Selecting from films with (11-20) faces by ionisation energy

This example searches 14 films with (11-20) faces for an ionisation energy of 5.7 eV, within 0.1 eV. Using PySCF with PBEsol, we calculate the candidates one by one. The crystal structures were relaxed beforehand with PBE, a different method from the one used for these values. We begin with what is already known. Earlier calculations provide the band gap for every candidate, and these values are collected here.

```
candidate           crystal structure    film  band gap (eV)
Pb3SeS2(11-20)                  P-3m1   8.6 Å          1.241
Al2SbAs(11-20)                    R3m   8.5 Å          0.848
ZnTe(11-20)                  wurtzite   6.5 Å          2.010
K5BrCl4(11-20)                   R-3m   9.1 Å          3.998
GeTe(11-20)                       R3m  12.7 Å          0.673
AlBSbAs(11-20)                    R3m   7.8 Å          0.600
AlIn4Sb3As2(11-20)                R3m   6.8 Å          0.259
SnPb2TeS2(11-20)                 P3m1   6.5 Å          0.480
CdTe(11-20)                  wurtzite  11.7 Å          1.423
La2Se2S(11-20)                  P-6m2   7.0 Å          0.542
Sn2Pb3Se3S2(11-20)               R-3m   6.4 Å          0.243
Hg3TeSeS(11-20)                  P3m1   4.5 Å          1.298
CdHgS2(11-20)                     R3m   6.3 Å          1.295
Cd2SeS(11-20)                    P3m1   8.6 Å          1.665
```

Earlier results for films with (11-20) faces show that those with a larger band gap mostly have a higher ionisation energy, and this guides the choice of candidates.

1. Our first choice is Al2SbAs(11-20), and its ionisation energy turns out to be 5.0 eV.
2. As the value falls short of the target, a crystal with a larger band gap is chosen next. This is ZnTe(11-20), at 2.010 eV, and the result is 5.4 eV.
3. Below the target: a larger band gap is needed, and K5BrCl4(11-20), at 3.998 eV, gives 5.6 eV.

This matches the target within the tolerance, so this crystal is the one we were looking for.